Search for a target formation energy among crystals of space group P2/m

Among 9 crystals of space group P2/m, we searched for one with a formation energy of -2.0816 eV/atom to within 0.0800 eV/atom. Each candidate was calculated in turn with PBEsol as implemented in VASP. The following table lists the mean atomic mass, which is known for every candidate.

```
candidate	mean atomic mass (u)
NbWMo2	117
Cr3MoO8	32
FeCoNiPt	92
Mg4TiSnO8	28
NiAu3Sn4	141
Al2CoNi	43
Mn4Fe3Pd3Pt2	91
Al7Co5Pt2	62
Ir3WO8	74
```

For crystals of space group P2/m, earlier results indicate that the formation energy is mostly higher where the mean atomic mass is higher. The choice of candidates follows this trend.

We started with Ir3WO8, which gave -1.1524 eV/atom.

To lower the result, the next candidate needed a lower mean atomic mass. Al2CoNi, with 43 u, gave -0.3276 eV/atom.

The result for Al2CoNi moved away from the target, against the rule of thumb. So the mean atomic mass is not all that counts. Since the value was above the target, we chose a crystal with a lower mean atomic mass. The choice was Mg4TiSnO8, at 28 u, which gave -2.6403 eV/atom.

A linear estimate based on the last two results points to a mean atomic mass of about 32 u. The next candidate was therefore Cr3MoO8, at 32 u, which gave -2.0300 eV/atom.

It is therefore the crystal that was looked for. The search required four runs.